Using VASP 6.6.1 and r2SCAN, a series of runs was performed on AlIn2Sb2As (F222) to locate the share of In replaced by Ga at which its lattice parameter b equals 7.735 Å within 0.020 Å. Calculations are available only at 0, 25, 50, 75 and 100 %.

Starting at 75 %, the calculation returns 7.601 Å. The result lies too low, and one run alone does not indicate the direction of change. A second calculation at 50 % yields 7.686 Å.

According to a straight line through the last two values, the target should be met at roughly 36 %. The run at 25 %, the nearest setting available, gives 7.763 Å. The target of 7.735 Å lies between the results for 25 % and 50 %, which are neighbouring settings, but neither result falls within the tolerance. The closer of the two is 25 %, with 7.763 Å. Linear interpolation between the two results places the target at about 34 %.